We seek, among 8 crystals of space group P6_3/mmc, a crystal with a maximum zone-centre phonon frequency without LO shift of 290.9 cm⁻¹ to within 30.0 cm⁻¹. Each candidate is calculated in turn with PBEsol, using ABINIT.

As a starting point, the following table lists the volume per atom for each candidate, as known from earlier calculations.

```
candidate  volume per atom (Å³)
LiBC                      7.541
C                         5.620
GaInO3                   11.558
LiNbO2                    9.420
ScN                      13.136
Ge                       22.827
Si                       20.006
LiYO2                    14.791
```

Earlier results for crystals of space group P6_3/mmc show that those with a larger volume per atom mostly have a lower maximum zone-centre phonon frequency without LO shift. This guides the choice among the candidates. The search starts with LiBC, and the result is 1180.5 cm⁻¹. The value is above the target, and the next candidate is therefore Ge, whose volume per atom of 22.827 Å³ is larger. Its result is 284.9 cm⁻¹. With this value inside the tolerance, the crystal in question has been found.